Target band gap of Ga2TeSe (R3m): search over number of layers

For Ga2TeSe (R3m), the number of layers is varied until the band gap is 1.0 eV within 0.1 eV. All runs use HSE06@PBE in GPAW. The crystal structures had been relaxed with PBE+D3(BJ) before these calculations. Runs are possible only at the following settings: 1, 2, 3 and 4 layers.

Starting at 2 layers gives 1.6 eV.

Too high, with no direction known from one run. A second run at 3 layers yields 1.2 eV.

The step moved toward the target but fell short. At 4 layers the result is 0.9 eV.

The result is within the tolerance, and the search stops.